Search for the strain along [0001] under uniaxial stress that yields a target minimum direct gap in BP (wurtzite)

This search addresses the strain along [0001] under uniaxial stress at which BP (wurtzite) attains a minimum direct gap of 2.66 eV (tolerance 0.01 eV), using Elk 10.4.9 at the LDA level. All calculations were carried out on structures previously relaxed with r2SCAN. The search was confined to the discrete settings -3.6, -2.4, -1.2 and 0 %.

An initial run at 0 % yields 2.72 eV. The value from the first run at an extreme setting was found to be too high, which left settings on one side only. -1.2 % was taken next and gave 2.65 eV.

The result falls within the tolerance, and the search was terminated at this point. The setting corresponding to exactly 2.66 eV is estimated by interpolation at roughly -1.03 %.